### Share of Ge replaced by Si needed for the target volume per atom of Li9Ge4 (P6_3/mmc)

This report tracks a search for the share of Ge replaced by Si that brings the volume per atom of Li9Ge4 (P6_3/mmc) to 15.241 Å³ within 0.030 Å³, using PW91 in SIESTA. At present, runs can be done only at 0, 37.5, 62.5, 87.5 and 100 %.

Run 1 at 62.5 % gives 15.466 Å³. The value is too high, but a single run cannot tell which way to move. At 87.5 % we get 15.317 Å³. The last step went the right way but not far enough, so the next run is at 100 %, further on. It gives 15.247 Å³. That lies within tolerance of the target of 15.241 Å³. The search ends after three runs.